This entry follows a search among 9 crystals of two elements for a density of 8.1 g/cm³, to within 0.1 g/cm³. Each candidate was calculated in turn with PBE in VASP 6.6.1.

For each candidate the mean atomic mass is already known. It is listed here.

| candidate | mean atomic mass (u) |
|---|---|
| TaGa (Cmmm) | 125.3 |
| Nd3Tl (Cu3Au type) | 159.3 |
| MnSn2 (I4/mcm) | 97.5 |
| Nb2Cu (P4/mmm) | 83.1 |
| In2Cu (R3m) | 97.7 |
| In5Bi3 (R3m) | 150.1 |
| AlCo (C2/m) | 43.0 |
| Mg7V (Fm-3m) | 27.6 |
| InS (Pnma) | 73.4 |

The choice is guided by earlier results for crystals of two elements. In these, crystals with a higher mean atomic mass mostly also have a higher density. First in line is AlCo. Its density is 5.9 g/cm³. Below the target, so the search turns to a higher mean atomic mass. For Nb2Cu, with a mean atomic mass of 83.1 u, the result is 7.6 g/cm³. The last two results, joined by a straight line, suggest a mean atomic mass of about 94.9 u. The nearest candidate still available is MnSn2 at 97.5 u. It gives 8.1 g/cm³. This crystal is the one we were looking for, so the search stops here.